A search of crystals that contain fluorine for a given effective electron mass

The question in this section is which of 14 crystals that contain fluorine has an effective electron mass of 0.55 mₑ, to within 0.01 mₑ. The effective electron mass was calculated one candidate at a time with SCAN in GPAW.

Earlier calculations give the minimum direct gap for every candidate, as shown in the following table.

```
candidate         structure  minimum direct gap (eV)
Na3YF6                Fm-3m                      6.0
Tl2SiF6               Fm-3m                      5.3
K3SeF                 Pm-3m                      3.0
CsF               rock salt                      6.2
Na3ScF6               Fm-3m                      6.6
K2SiF6                Fm-3m                      8.5
CsCdF3     cubic perovskite                      5.3
InF               rock salt                      1.1
TlF               rock salt                      2.3
LiF               rock salt                     10.1
Na3InF6               Fm-3m                      5.7
K3SF                  Pm-3m                      3.1
Na3TlF6               Fm-3m                      4.1
Cs2SiF6               Fm-3m                      8.0
```

For crystals that contain fluorine, earlier results suggest that a larger minimum direct gap usually goes with a larger effective electron mass. This trend helped to decide which candidate to try next.

The calculation for Na3InF6, the first candidate, gives 0.58 mₑ.

Since the result is too high, I moved to Tl2SiF6, whose minimum direct gap is smaller at 5.3 eV, and this gives 0.55 mₑ.

As this falls within the tolerance, this crystal is the one sought, and no further crystals were examined.